The aim is to find the pressure for which CdSe (wurtzite) has a band gap of 0.537 eV, to within 0.010 eV. Calculations with PBEsol, carried out in VASP 6.6.1, serve this purpose. Calculations can be performed only at the following settings: 0, 2, 4, 6 and 8 GPa.

The first run, at 8 GPa, gives 0.762 eV. Because the initial run employed an extreme setting and its result exceeded the target, the search can continue in one direction only. The setting 6 GPa is taken next and yields 0.717 eV. The last two runs, joined by a straight line, indicate the target at roughly -2.0 GPa. The closest setting that can be used is 0 GPa, where the result is 0.531 eV. With this result the target of 0.537 eV is met within the tolerance, and the search is complete.